My question here is which of 11 crystals that contain cadmium reaches a band gap of 0.783 eV, with a tolerance of 0.040 eV. I answered it by calculating candidates one after another with LDA in PySCF 2.15.1. Before these calculations, I relaxed the structures with a different method, r2SCAN. The candidates and their known mean atomic masses are as follows.

```
candidate,structure,mean atomic mass (u)
CdTe,zinc blende,120.0
CdPbS2,P3m1,95.9
La3CdHg2,P-3m1,155.1
AlCdS2Cl,P2/m,47.8
Cs2CdPbCl6,P4/mmm,79.8
Cd4Se3S,P-43m,89.8
CdHg3Te4,P-43m,153.1
CdPbSe2,P3m1,119.4
La3Cd2Hg,P-3m1,140.4
CdBiS2Br,C2/m,93.1
CdTe,wurtzite,120.0
```

To choose among the candidates, I rely on a trend seen in earlier results for crystals that contain cadmium: where the mean atomic mass is higher, the band gap is mostly smaller.

A first calculation, for AlCdS2Cl, gives 1.040 eV.

As the value is too high, I went on to Cs2CdPbCl6, whose mean atomic mass of 79.8 u is higher. The calculation gives 1.092 eV.

The result for Cs2CdPbCl6 moved away from the target, contrary to the rule of thumb, so the mean atomic mass is evidently not all that matters. I continue the search nonetheless. Since the value exceeds the target, the next candidate should have a higher mean atomic mass. I chose CdPbS2 (95.9 u) and obtained 0.962 eV.

From the last two results, a linear estimate gives a mean atomic mass of about 118.1 u for the target. The candidate left with the closest mean atomic mass is CdPbSe2 (119.4 u), and it gives 0.762 eV.

This crystal is the one sought, and four runs were enough to find it.